Goal: a minimum direct gap of 5.9 eV, within 0.2 eV, among 10 crystals that contain potassium. One candidate per run, calculated with PBEsol+D3(BJ) in GPAW. Before these calculations, each structure was relaxed with PBE. Each candidate is listed with its known mean atomic mass:

| candidate | mean atomic mass (u) |
|---|---|
| KBe2BCl2O3 (R32) | 20.8 |
| KLaSn2O6 (Fm-3m) | 51.1 |
| RbKAu6S4 (Cm) | 119.6 |
| K2CuBiCl6 (Fm-3m) | 56.3 |
| KTlF4 (I4/mcm) | 53.2 |
| CsKAu2 (P4/mmm) | 141.5 |
| KBe2BO3F2 (R32) | 17.1 |
| KInF4 (I4/mcm) | 38.3 |
| KNaTe (Pnma) | 63.2 |
| K2CuBiI6 (Fm-3m) | 111.2 |

Earlier results for crystals that contain potassium indicate that those with a higher mean atomic mass mostly have a smaller minimum direct gap, and the search uses this.

1. CsKAu2 comes first and gives 1.4 eV.
2. Since the value is too low, the next candidate is KInF4, whose mean atomic mass is lower (38.3 u). Result: 3.3 eV.
3. To raise the result, KBe2BO3F2 is tried, with a lower mean atomic mass of 17.1 u. It gives 6.0 eV.

This crystal is the match, found after three runs.